The question is at which strain along [001] under uniaxial stress the mean nearest-neighbour distance of AgPt3 (Cmmm) reaches 2.747 Å, within 0.002 Å. Calculations with EAM in LAMMPS 22 Jul 2025 are used to answer it. Only the settings -1.5, -1, -0.5 and 0 % were available for the calculations.

The series began at −0.5 %, with a result of 2.735 Å.
The present result is too low, and because stretching a crystal usually moves its atoms apart, the appropriate side of the range is clear. The next run, at 0 %, returned 2.748 Å.
This result falls within the accepted tolerance around the target of 2.747 Å. No further setting was tested.
Interpolation between the runs places exactly 2.747 Å near −0.038 %.